**Finding the share of Ge replaced by Si that gives TiPtGe (half-Heusler) a target lattice parameter a**

At which share of Ge replaced by Si does the lattice parameter a of TiPtGe (half-Heusler) reach 5.863 Å, within 0.004 Å? I answer this with PBEsol calculations in the unnamed code. My calculations cover 0, 25, 50, 75 and 100 % and nothing else.

The first run, at 25 %, gives 5.900 Å.

Too high so far. Since a single run does not fix the direction, I run at 0 % as well and get 5.920 Å.

Drawing a straight line through the last two results, I expect the target at about 71 %. At 75 %, the nearest setting, I get 5.860 Å.

This falls within the tolerance, so I ended the search.